A target mean nearest-neighbour distance sought within crystals of four elements

The question addressed here is which of 8 crystals of four elements reaches a mean nearest-neighbour distance of 2.4473 Å, with a tolerance of 0.0300 Å. It is answered by calculating the mean nearest-neighbour distance with MACE-MPA-0 in MACE, candidate by candidate. The table below gives the known mean atomic mass for every candidate.

| candidate | mean atomic mass (u) |
|---|---|
| LiTa2AgO6 (R-3) | 57.3 |
| HfVAl2Sb2 (F222) | 87.8 |
| YSc2AlO6 (R3) | 30.2 |
| Hf2Ti2CN (Pm) | 79.8 |
| LuScAl2O6 (Fm-3m) | 37.0 |
| Ca2TiSnO6 (R3m) | 34.3 |
| Al2Ga2PN3 (Cm) | 33.3 |
| MgReBiSb (I4/mmm) | 135.3 |

For crystals of four elements, previous results show a tendency for the mean nearest-neighbour distance to be larger where the mean atomic mass is higher. This is used to guide the search. The initial calculation, for LuScAl2O6, returns 1.9742 Å. This lies below the target. With its higher mean atomic mass of 87.8 u, HfVAl2Sb2 is calculated next and gives 2.8060 Å. From the last two results, a linear estimate suggests a mean atomic mass of about 65.9 u. The nearest candidate still available is LiTa2AgO6, with a mean atomic mass of 57.3 u. It returns 2.0508 Å. The straight line defined by the last two results meets the target at a mean atomic mass of approximately 73.3 u. The next calculation is therefore for Hf2Ti2CN, whose mean atomic mass of 79.8 u is the closest available, and it gives 2.1589 Å. After four runs, the search is closed without a result. The rule used to select candidates, taken together with the values already computed, places the required mean atomic mass between 79.8 u and 87.8 u. No untried candidate lies in this range. Of the crystals examined, Hf2Ti2CN came nearest, with 2.1589 Å.